**Looking through crystals of two elements for a set value of density**

Using PBE in VASP, we go through 12 crystals of two elements one at a time, looking for a density of 7.10 g/cm³ within 0.30 g/cm³.

Each candidate's mean atomic mass is known in advance, and the table lists it.

```
candidate,mean atomic mass (u)
AlAs2 (P-4m2),58.9
NaBe (CsCl type),16.0
LiBe4 (P4/mmm),8.6
Lu2Be (I4/mmm),119.7
RbRe2 (P6/mmm),152.6
CdTe3 (Cu3Au type),123.8
Sn2As (antifluorite),104.1
HfSi4 (P4/mmm),58.2
KRh (P-1),71.0
Be3Cl (Pm-3n),15.6
LiF (Amm2),13.0
Si2Se (Pn-3m),45.0
```

For crystals of two elements, earlier results suggest a simple rule: a higher mean atomic mass mostly means a higher density. We follow it here.

Our first calculation, for AlAs2, gives 4.66 g/cm³. Too low, so we move to a higher mean atomic mass and try Sn2As (104.1 u), which gives 5.86 g/cm³. Drawing a straight line through the two latest results, we expect the target near a mean atomic mass of 150.8 u. We take RbRe2 (152.6 u) and get 8.36 g/cm³. Going by a straight line through the last two points, a mean atomic mass of about 128.2 u should hit the target. The nearest candidate left is CdTe3 (123.8 u), giving 7.23 g/cm³. So this is the crystal we wanted, and the search ends here.